Among 14 crystals that contain zirconium, we are looking for one with a volume per atom of 14.4 Å³, within 0.3 Å³. We compute the volume per atom for one crystal after another, using PBE in VASP. The mean atomic mass is known for each crystal on the list:

| candidate | mean atomic mass (u) |
|---|---|
| ZrTiSn2O6 (P4/mmm) | 47.25 |
| ZrCr6Al4Ga2 (Immm) | 50.04 |
| Sr2ZrTiO6 (P4/mcc) | 41.03 |
| ZrV4Ni5Sn5 (R3m) | 78.80 |
| Zr4HfO10 (I4/m) | 46.89 |
| ZrNbSi2O8 (I-4) | 30.69 |
| Zr4MnAs (P4/mcc) | 82.46 |
| Zr2TiNbSi4 (Pmm2) | 54.45 |
| Zr3HfAl4N8 (P-3m1) | 42.01 |
| Zr3Co2Ge3 (Cmcm) | 76.18 |
| ZrHfN2 (P-3m1) | 74.43 |
| ZrAl2 (P6/mmm) | 48.40 |
| ZrTi3O8 (C222) | 30.23 |
| ZrSn2Pb3O9 (Pmm2) | 72.95 |

Earlier results give a useful rule for crystals that contain zirconium: where the mean atomic mass is higher, the volume per atom is mostly larger as well. We let this guide the choice.

First up is Zr2TiNbSi4, with a volume per atom of 16.7 Å³. Too high. Sr2ZrTiO6, whose mean atomic mass is 41.03 u, is lower in mean atomic mass and gives 13.2 Å³. A straight line through the two latest results crosses the target at a mean atomic mass of about 45.63 u. So we pick Zr4HfO10, with 46.89 u, and get 11.1 Å³. With Zr4HfO10 we actually got further from the target, which the rule of thumb didn't predict. Clearly the mean atomic mass doesn't decide everything. With the value below the target, ZrCr6Al4Ga2 is tried next for its higher mean atomic mass of 50.04 u. The result is 14.4 Å³. This is the crystal we were looking for, so the search ends here.